Using PBEsol in VASP 6.6.1, we search for the biaxial strain in the (0001) plane at which the mean nearest-neighbour distance of TiVN2 (R-3m) equals 2.042 Å within 0.001 Å. Runs are possible only at -2.25, -1.5, -0.75 and 0 %.

The first run, at 0 %, gives 2.058 Å. So far the result is too high, and stretching a crystal usually moves its atoms apart. The search therefore moves to −1.5 %, giving 2.047 Å. A linear estimate from the last two runs puts the target near −2.18 %. We run at −2.25 %, the closest available setting, and get 2.042 Å. That lies within tolerance of the target of 2.042 Å. The search ends after three runs.